Our question concerns Ge6SnC (P3m1): for which strain along [0001] under uniaxial stress is its density equal to 5.361 g/cm³, within a tolerance of 0.004 g/cm³? We answer it by calculation, using tblite with GFN1-xTB. The available settings are limited to 0, +1, +2 and +3 %, and the answer must be sought among these.

The first run, at +2 %, gives 5.334 g/cm³. Our result is too low, and we use what is known to decide the next step. As stretching a crystal usually lowers its density, the appropriate setting is +1 %. With it we obtain 5.362 g/cm³. With this result the target is met within the tolerance. In total the search required two runs. Interpolation between the runs places the exact value of 5.361 g/cm³ at about +1.04 %.